**Which of the crystals that contain iridium has the wanted density**

Among 16 crystals that contain iridium, we look for one whose density is 11.305 g/cm³, to within 0.400 g/cm³. Each candidate is calculated separately with r2SCAN, using VASP 6.6.1. We already know the mean atomic mass of each crystal, and the table gives these values.

```
candidate         structure  mean atomic mass (u)
Ir2N           antifluorite                   133
IrRu3O8                P2/m                    52
CuIr                 P4/mmm                   128
NiIrGe             P6_3/mmc                   108
Co2Pd2IrSi5            P4mm                    66
InIr3            Cu3Au type                   173
CoIrSi2              Pmn2_1                    77
HfTiIr2Si4               Pm                    90
ZrMnIrGe              F-43m                   103
NiIr                   Cmmm                   125
MnGa4Ir3              Im-3m                   114
NbIr2Mo5              P-4m2                   120
Ni6IrRuSi6Ge2            R3                    60
Pd3Ir            Cu3Au type                   128
Ni2IrSi6             I4/mmm                    53
LaGa5Ir              P4/mmm                    97
```

Earlier results for crystals that contain iridium show that those with a higher mean atomic mass mostly have a higher density. We use this to guide the choice of candidates.

We start the search with Ni2IrSi6 and obtain 6.433 g/cm³.

We are below the target, and a crystal with a higher mean atomic mass comes next: LaGa5Ir, at 97 u. Its result is 8.286 g/cm³.

From a linear estimate based on the last two runs, the target should lie at a mean atomic mass near 169 u. The closest candidate left is InIr3, with 173 u. Its result is 18.476 g/cm³.

A linear estimate gives a mean atomic mass of about 120 u. Among the remaining candidates, NbIr2Mo5 comes closest at 120 u. It gives 12.700 g/cm³.

The last two results give a linear estimate. The target should lie at a mean atomic mass of about 107 u. Among those left, NiIrGe is closest at 108 u. It yields 13.393 g/cm³.

For NiIrGe, the value went the wrong way, contrary to the rule of thumb. The mean atomic mass evidently does not decide everything, and the search goes on. Since the value is too high, the next candidate should have a lower mean atomic mass. We take ZrMnIrGe, with 103 u, which gives 11.473 g/cm³.

This is close enough to the target, so we have found the crystal in question.